Using SIESTA at the vdW-DF-C09 level, we search for the pressure that brings the effective electron mass of MgH2 (rutile) to 0.485 mₑ within 0.005 mₑ. We considered exclusively the values 0, 4, 8 and 16 GPa.

We start at 0 GPa and obtain 0.472 mₑ. An initial calculation at the limit of the range gave a value below the target. Only settings in one direction are therefore left, and 8 GPa follows with 0.528 mₑ. The results at 0 GPa and 8 GPa bracket the target. At 4 GPa, between them, the value is 0.499 mₑ. Although the target of 0.485 mₑ falls between the results for 0 GPa and 4 GPa, neither neighbouring setting is within the tolerance. The nearest result, 0.472 mₑ, comes from 0 GPa. Interpolating linearly gives an estimate of about 1.9 GPa.